Tuning the band gap of ZnSnBr6 (single layer) by share of Br replaced by I

I sought the share of Br replaced by I at which the band gap of ZnSnBr6 (single layer) comes to 0.873 eV with a tolerance of 0.050 eV, running PBEsol calculations in CP2K 2026.2 at several settings. Calculations are available only at the following settings: 0, 33.3, 66.7 and 100 %.

The first run, at 33.3 %, gives 1.368 eV. That is too high, but from one point alone I cannot tell which direction lowers it. I therefore tried 0 % and obtained 1.856 eV. A linear estimate from the last two results places the target near 67 %. I therefore ran at 66.7 %, the closest setting available, which gives 1.031 eV. I continued in the same direction, to 100 %, since the previous step had not gone far enough. The result there is 0.764 eV. The closest I can get is 100 %, which gives 0.764 eV. The target of 0.873 eV lies between the results for 66.7 % and 100 %, neighbouring settings with no other available setting between them, and neither is within the tolerance. Joining the two results by a straight line, I find the target at about 86 %.